## Finding the biaxial strain in the (100) plane that gives SrSnO3 (I4/mcm) the wanted volume per atom

So here's the problem: for SrSnO3 (I4/mcm), what biaxial strain in the (100) plane gives a volume per atom of 13.65 Å³, to within 0.05 Å³? We'll work it out with r2SCAN calculations in VASP. The set of possible runs is limited to -3, -1.5, 0, +1.5 and +3 %.

At +3 %, the first calculation comes out at 13.81 Å³.

The current value is too high. It is known that stretching a crystal usually gives it more volume. Following that, the next setting is 0 %, with a result of 13.32 Å³.

A straight line through the last two results hits the target at roughly +2.0 %. The nearest setting to that is +1.5 %, which gives 13.56 Å³.

Neither +1.5 % nor +3 % gives a result within the tolerance of the goal, even though 13.65 Å³ lies between them and they are neighbours. The closer one is +1.5 %, which gives 13.56 Å³. Interpolating linearly between the two results, we would expect to reach the target at about +2.0 %.